A wanted minimum direct gap for ScGaIn2O6 (R3) by adjusting the biaxial strain in the (0001) plane

At which biaxial strain in the (0001) plane does the minimum direct gap of ScGaIn2O6 (R3) reach 2.41 eV, within 0.02 eV? Runs with PBE in Quantum ESPRESSO answer this. Runs are restricted to -3, -1.5, 0, +1.5 and +3 %, and the search is confined to these settings.

Starting at 0 %, the result is 2.29 eV. The value is too low. One run gives no direction, so the next run is at +1.5 %, giving 2.17 eV. The last two runs, joined by a straight line, point to about -1.5 %. At -1.5 %, the nearest available setting, the result is 2.40 eV. This is within the tolerance. The search is complete after three runs.